Calculations with PBEsol in CP2K were used to find, among 14 crystals of space group P4/mmm that contain nitrogen, one whose lattice parameter a is 3.0571 Å, within 0.0300 Å. One candidate was calculated at a time.

The mean atomic mass is already known for every candidate and is listed below:

\begin{tabular}{lr}
\hline
candidate & mean atomic mass (u) \\
\hline
Sn2SN & 70.9 \\
LuGaN2 & 68.2 \\
ZrHfN2 & 74.4 \\
TaPbNO2 & 86.8 \\
ScAlN2 & 25.0 \\
ZrCrN2 & 42.8 \\
ZrTaCN & 74.5 \\
ZrNbN2 & 53.0 \\
Hf2SN & 100.8 \\
ZrWN2 & 75.8 \\
HfTaCN & 96.4 \\
YInN2 & 57.9 \\
ScGaN2 & 35.7 \\
InBiN2 & 88.0 \\
\hline
\end{tabular}

Among crystals of space group P4/mmm that contain nitrogen, earlier results indicate that the lattice parameter a is mostly larger where the mean atomic mass is higher. This served as a guide in the search.

1. The search was started with ZrWN2, which gave 3.1337 Å.
2. Too high a result was obtained, and the next candidate, LuGaN2, was picked for its lower mean atomic mass of 68.2 u. Its result is 3.2098 Å.
3. The rule of thumb did not hold for LuGaN2: its result lies further from the target. So more than the mean atomic mass counts, and further candidates were calculated. To bring the result down, YInN2 was taken next, as its mean atomic mass of 57.9 u is lower. It gave 3.3879 Å.
4. Against the rule of thumb, YInN2 took the result further from the target. Evidently the mean atomic mass is not the only thing that matters, and the search went on. To bring the result down, ScGaN2 was taken next, as its mean atomic mass of 35.7 u is lower. It gave 3.0915 Å.
5. The last two results, joined by a straight line, reach the target at a mean atomic mass of about 33.1 u. The candidate nearest to this, ScAlN2 (25.0 u), gave 3.0424 Å.

This crystal is therefore the one that was looked for, and the search was ended there.